**A screen of crystals of space group P3m1 that contain phosphorus by minimum direct gap**

Among 14 crystals of space group P3m1 that contain phosphorus, one was sought with a minimum direct gap of 3.0 eV, within 0.1 eV. The HSE06@PBE calculations, run in GPAW 26.7.0, took one candidate at a time. All crystal structures had been relaxed beforehand using r2SCAN. The table gives the mean atomic mass of each candidate, known in advance.

```
candidate   mean atomic mass (u)
In3AsP2                     80.2
Ga2InBP4                    48.6
Ga3AsP2                     57.7
AlIn2P3                     58.3
Al2AsP                      40.0
Al2SbP                      51.7
AlGa3P4                     45.0
AlB2PN2                     17.9
Al2BP3                      26.3
Ga3In3AsP5                  65.3
GaIn3P4                     67.3
Al3AsP2                     36.3
Al3SbAsP                    51.4
YAlP2                       44.5
```

Previous calculations on crystals of space group P3m1 that contain phosphorus had shown a tendency for the minimum direct gap to be smaller when the mean atomic mass was higher. That tendency guided which candidate came next.

The search began with Ga3AsP2, which gave 2.1 eV. With the result too low, the next pick was Al2AsP, whose mean atomic mass was lower at 40.0 u. It gave 3.0 eV. That was close enough to 3.0 eV, so this crystal was the one the search had been looking for. It took two runs.